A crystal with the wanted density among crystals of space group P6_3/mmc

Question: which of 14 crystals of space group P6_3/mmc has a density of 11.8 g/cm³, within 0.4 g/cm³? The density is calculated for one candidate at a time, with PBEsol+D3(BJ) in VASP 6.6.1. For each candidate the table gives the mean atomic mass, which is known beforehand.

```
candidate  mean atomic mass (u)
Na3Bi                     69.49
In2Sb                    117.13
BN                        12.41
Fe2Ge                     61.44
WSe2                     113.93
Tc                        97.00
Li                         6.94
SrO                       51.81
MoTe2                    117.05
Rh                       102.91
MoS2                      53.36
Mg                        24.30
MoSe2                     84.63
TaS2                      81.69
```

Earlier results for crystals of space group P6_3/mmc show that those with a higher mean atomic mass mostly have a higher density. This guides the choice.

Beginning with BN gives 2.4 g/cm³.

To bring the value up, Rh is chosen (mean atomic mass 102.91 u, higher). Result: 12.9 g/cm³.

A straight line through the last two results puts the target at a mean atomic mass of about 93.43 u. Nearest among those left is Tc (97.00 u), which gives 11.8 g/cm³.

It meets the target of 11.8 g/cm³. This is the crystal sought.